We want the strain along [001] under uniaxial stress at which FeMo2 (Fmmm) has a maximum atomic spin moment of 2.298 μB, to within 0.005 μB. The runs below use PBE in VASP 6.6.1. Only the settings 0, +1, +2 and +3 % can be used here, so any value in between has to be judged from these runs.

At +2 %, the result is 2.268 μB. That is too low, and a single run does not tell us which way to move. A second run at +1 % gives 2.238 μB. The last two runs suggest, by a straight line, a setting of about +3.0 %. At +3 %, the closest available, the result is 2.297 μB. This falls inside the tolerance, so no further runs are needed. In total the search took three runs.